At which pressure does the mean nearest-neighbour distance of AlGaBN3 (P3m1) reach 1.7139 Å, within 0.0010 Å? Calculations with PBE in VASP answer this. Runs can be performed at 0, 4, 8 and 12 GPa and at no other setting.

First run: 0 GPa, with 1.7390 Å. So far the value is too high, and pressure usually brings the atoms closer together. This points to 4 GPa, which gives 1.7298 Å. By a straight line through the last two results, the target lies at about 10.9 GPa. Run at the nearest setting, 12 GPa: 1.7132 Å. The target 1.7139 Å is met within the tolerance, which ends the search after three runs.